Using PBEsol in VASP 6.6.1, we calculate the maximum atomic spin moment of CoNi2Cu2 (R3m) at several settings of the pressure, looking for the one that gives 1.519 μB within 0.005 μB. Runs are available at 0, 5, 10 and 15 GPa and at no other settings.

To begin, we try 0 GPa. The result is 1.586 μB. The value from the first run, made at the end of the range, is too high. The remaining settings all lie on one side, so 10 GPa comes next. It yields 1.516 μB.

That result is close enough to 1.519 μB, and we can stop. An interpolation between the runs puts the exact target of 1.519 μB at about 9.57 GPa.